## Share of W replaced by Mn as a handle on the lattice parameter a of W7Mo (P-4m2)

For W7Mo (P-4m2), we want the share of W replaced by Mn that gives a lattice parameter a of 5.064 Å within 0.003 Å. Calculations with SevenNet-0 in SevenNet settle this. Keep in mind that runs can be done only at 0, 3.57, 7.14 and 14.29 %.

At 3.57 %, the first result is 5.079 Å. We are above the target and cannot yet tell which way to move, so we run at 14.29 %. The result is 5.034 Å.

A linear estimate from the last two runs puts the target near 7.1 %. We run at 7.14 %, the closest setting available, and get 5.063 Å. This meets the target of 5.064 Å within the tolerance, so no further runs are needed. In total the search took three runs.

The runs described above are listed here in the sequence in which they were done.

```
share replaced (%)  a (Å)
3.57                5.079
14.29               5.034
7.14                5.063
```